This search concerns Si3Ge4Sn (P-4m2). We want the strain along [001] under uniaxial stress at which its mean nearest-neighbour distance is 2.4469 Å, within 0.0006 Å. All runs use r2SCAN in the unnamed code. Only the settings -1.6, -0.8, 0, +0.8 and +1.6 % can be used for the runs.

We start at 0 %. The result is 2.4407 Å. The value so far is too low. Since stretching a crystal usually moves its atoms apart, we move to +1.6 %. It gives 2.4466 Å. This lies within the tolerance. The search took two runs.